### Which of the crystals of four elements has the required transverse speed of sound

Using PET-MAD-S 1.6 in UPET 0.3.1, we calculate the transverse speed of sound of 13 crystals of four elements one by one until we find a value within 0.100 km/s of 1.406 km/s. The candidates and their known mean atomic mass are listed below.

```json
[
  {"candidate": "Ti3W2MoSi3", "structure": "I4mm", "mean atomic mass (u)": 76.8},
  {"candidate": "Sc3AlGa3N7", "structure": "Cm", "mean atomic mass (u)": 33.5},
  {"candidate": "TiTaVSi6", "structure": "P2", "mean atomic mass (u)": 49.8},
  {"candidate": "Mg2Hg3Te4Se", "structure": "Imm2", "mean atomic mass (u)": 124.0},
  {"candidate": "LiCu2SbS4", "structure": "I-42m", "mean atomic mass (u)": 48.0},
  {"candidate": "TaWMoSi6", "structure": "Fmm2", "mean atomic mass (u)": 69.9},
  {"candidate": "Al2GaIn2Sb5", "structure": "R3m", "mean atomic mass (u)": 96.2},
  {"candidate": "TiTa2W2C5", "structure": "I4/mmm", "mean atomic mass (u)": 83.8},
  {"candidate": "YSc4InN6", "structure": "Cmmm", "mean atomic mass (u)": 39.0},
  {"candidate": "Ga4SbAs2P", "structure": "R3m", "mean atomic mass (u)": 72.7},
  {"candidate": "Cd5HgTe3S3", "structure": "P3m1", "mean atomic mass (u)": 103.5},
  {"candidate": "Ti4WC2N3", "structure": "R3m", "mean atomic mass (u)": 44.1},
  {"candidate": "ZrHf2TiN4", "structure": "Cm", "mean atomic mass (u)": 69.0}
]
```

For crystals of four elements, previous results indicate that the transverse speed of sound mostly falls as the mean atomic mass rises: a higher mean atomic mass tends to mean a lower transverse speed of sound. The choice of candidate follows this trend. Run 1: Al2GaIn2Sb5, giving 2.153 km/s. Too high. We move to a crystal with a higher mean atomic mass, namely Cd5HgTe3S3 (103.5 u), which gives 1.455 km/s. This is close enough to the target, and the search among the candidates ends here after two runs.